The task is to find, among 12 crystals that contain gallium, one with a minimum direct gap of 3.04 eV, within 0.10 eV. Candidates are calculated one by one with r2SCAN+rVV10 in VASP. Structure relaxation was done separately, with PBE.

For guidance, here is the known mean atomic mass of each candidate:

| candidate | structure | mean atomic mass (u) |
|---|---|---|
| Al2GaInSe6 | R3 | 71 |
| InGaZnO4 | R3m | 45 |
| AlGa2Sb2As | Imm2 | 81 |
| AlGa4As5 | R3m | 68 |
| Sc2AlGaO6 | Cm | 28 |
| YAlGa2N4 | Pm | 39 |
| ScAlGa2N4 | Pm | 33 |
| LuAlGa2Se6 | R3 | 82 |
| Al2GaInN4 | R3m | 37 |
| GaInCu2O4 | P-3m1 | 47 |
| Y2GaN3 | P3m1 | 48 |
| GaBP2 | P-4m2 | 36 |

Among crystals that contain gallium, those with a higher mean atomic mass mostly have a smaller minimum direct gap. We use this trend to choose the next candidate. First comes InGaZnO4. The calculated minimum direct gap is 1.51 eV. The result is below the target, so we pick a crystal with a lower mean atomic mass. This is Sc2AlGaO6, with 28 u. It yields 4.27 eV. A linear estimate from the last two results points to a mean atomic mass of about 36 u. The closest candidate left is GaBP2, with 36 u. Its result is 0.50 eV. Drawing a straight line through the last two points gives a mean atomic mass near 31 u. ScAlGa2N4, at 33 u, is the nearest remaining choice. It yields 3.05 eV. The result matches the target within the tolerance. The search ends with this crystal after four runs.